Tuning of the density of TiCoSb (half-Heusler) by pressure

For TiCoSb (half-Heusler), the pressure giving a density of 7.45 g/cm³ within 0.01 g/cm³ is located with MACE-MPA-0 calculations in MACE. Runs are restricted to 0, 2, 4 and 6 GPa, and no other settings can be used.

The first run, at 6 GPa, gives 7.71 g/cm³. It is known that pressure raises the density. With the current value too high, 2 GPa was therefore chosen next, and 7.54 g/cm³ was obtained. The linear estimate based on the last two runs is -0.1 GPa. Taking the nearest available setting, 0 GPa, yields 7.45 g/cm³. This is within the tolerance, and the search ends.